At which thickness of a film with (100) faces does the ionisation energy of ZrO2 (P4_2/nmc) reach 5.826 eV, within 0.010 eV? Calculations with PBE in GPAW are used to answer this. The structures used here are those obtained from a preceding relaxation with PBEsol. Calculations are available at 3.6, 7.2, 10.8 and 14.3 Å and at no other settings.

At 3.6 Å, the starting point, the result is 6.231 eV. Too high a value from the first run, made at the end of the available range, leaves only one direction open. The next run therefore uses 7.2 Å and gives 5.947 eV. That step was in the right direction, though too short. Going on to 14.3 Å gives 5.827 eV. This lies within the tolerance of the target, and the search ends after three runs.